**Density of LaSbTe (P4/nmm) as a function of biaxial strain in the (110) plane**

Task: find the biaxial strain in the (110) plane at which LaSbTe (P4/nmm) has a density of 6.752 g/cm³, give or take 0.020 g/cm³. Each run uses PET-OMat-S in UPET 0.3.1. We can only run the calculations at -1.6, -0.8, 0, +0.8 and +1.6 %.

The first run is at 0 %. It gives 6.835 g/cm³. So far the value is too high. Since stretching a crystal usually lowers its density, the search moves to +1.6 %. The result is 6.663 g/cm³. A linear estimate from the last two points puts the target near +0.77 %. We run at +0.8 %, the closest setting on offer, and get 6.748 g/cm³. That lies within the tolerance. The search is complete after three runs.